**Biaxial strain in the (010) plane needed for a given effective hole mass in WMo3S8 (Pmm2)**

We search for the biaxial strain in the (010) plane that brings the effective hole mass of WMo3S8 (Pmm2) to 0.60 mₑ. The tolerance is 0.01 mₑ. All runs use optB88-vdW in CP2K 2026.2. Before these calculations, the structures had been relaxed with PBE+D3(BJ). Runs are possible only at -2.4, -1.2, 0, +1.2 and +2.4 %.

The search begins with a run at 0 %, which gives 0.68 mₑ. The value is above the target. The direction is not yet known, so a second run follows at +1.2 %. It gives 0.64 mₑ. A linear estimate from the last two runs points to about +2.4 %. We run at +2.4 %, the closest setting available. The result is 0.60 mₑ. The run at +2.4 % gives 0.60 mₑ, which meets the target of 0.60 mₑ. The search took three runs.